Which of the crystals of space group Cmmm reaches a target Debye temperature

The aim is to find, among 10 crystals of space group Cmmm, a crystal with a Debye temperature of 611 K within 10 K. Candidates are calculated one after another with PET-OMat-S in UPET 0.3.1.

The mean nearest-neighbour distance of each candidate is known from earlier calculations and is listed below.

```
candidate    mean nearest-neighbour distance (Å)
Fe6Co5Ni                                  2.4566
CrNi5                                     2.4599
ZrTi2NbB8                                 1.9803
HfTiC                                     2.1867
K4NaAgCl6                                 2.8995
ThFeB4                                    1.9814
YOs2ReSi2                                 2.5797
AlMo                                      2.6997
Al8CoNi5Cu2                               2.5033
Ir3RuO8                                   1.9705
```

Within crystals of space group Cmmm, those with a larger mean nearest-neighbour distance have mostly shown a lower Debye temperature in earlier results, and this guides the search.

Calculating K4NaAgCl6 first gives a Debye temperature of 213 K.

The value falls short of the target, so the next choice is HfTiC, whose mean nearest-neighbour distance is smaller at 2.1867 Å. Its result is 480 K.

This is too low, so a crystal with a smaller mean nearest-neighbour distance is tried next: ThFeB4, whose mean nearest-neighbour distance is 1.9814 Å. It gives 649 K.

No match was found. The expected mean nearest-neighbour distance lies between 1.9814 Å and 2.1867 Å, based on the results collected and on the rule that steered the search. None of the candidates not yet tried falls inside this interval. The one that came closest was ThFeB4, with 649 K.